Finding the pressure that gives Zr2Ti4NbN7 (R-3m) a desired lattice parameter c

We next determine the pressure that gives Zr2Ti4NbN7 (R-3m) a lattice parameter c of 52.3939 Å, within 0.0300 Å, through a series of rSCAN calculations in VASP. Runs are available at 0, 3, 6 and 12 GPa and at no other settings.

The first run, at 6 GPa, gives 52.6701 Å.

The value so far is too high. Since pressure usually shortens the lattice parameters, the next run moved to 12 GPa, which gave 52.3756 Å.

That result lies within the tolerance, and no further runs were needed. The search took two runs in total.